For LaGa2Ni (Cmmm), the density should reach 7.391 g/cm³, give or take 0.010 g/cm³. The setting varied is the biaxial strain in the (001) plane, and each run uses LDA in VASP. Runs are available only at the following settings: 0, +0.75, +1.5 and +2.25 %.

The first run, at 0 %, gives 7.519 g/cm³. So far the result is too high. It is known that stretching a crystal usually lowers its density, which points the search toward +1.5 %. That run gives 7.388 g/cm³. This result is close enough to the target of 7.391 g/cm³, and the search stops after two runs.